The task: find the thickness of a film with (110) faces that gives LiTiO2 (P4/mmm) a mean nearest-neighbour distance of 2.0105 Å, within 0.0004 Å. We calculate with MACE-MPA-0 in MACE. We can run the calculation only at 4.2, 6.3, 8.4 and 10.5 Å.

We begin with 6.3 Å. This gives 2.0091 Å. The value is too low. One run does not show which way to go, so we try 10.5 Å. It gives 2.0112 Å.

The results at 6.3 Å and 10.5 Å bracket the target. The next run, at 8.4 Å, lies between them and yields 2.0102 Å. This lies within the tolerance of the target, so the search ends.